The question was which biaxial strain in the (0001) plane brings the volume per atom of ZnBe5Cd3Hg3S12 (P31m) to 19.216 Å³, give or take 0.060 Å³. I answered it with MACE-MPA-0 runs in MACE. The calculations can only be done at -4.5, -3, -1.5 and 0 %, so those are the values to pick from.

First I tried -1.5 %. The result was 20.075 Å³. So far the value is too high. Since stretching a crystal usually gives it more volume, the next setting should be -4.5 %. It gives 19.228 Å³. This lies within the tolerance of the target. The search took two runs.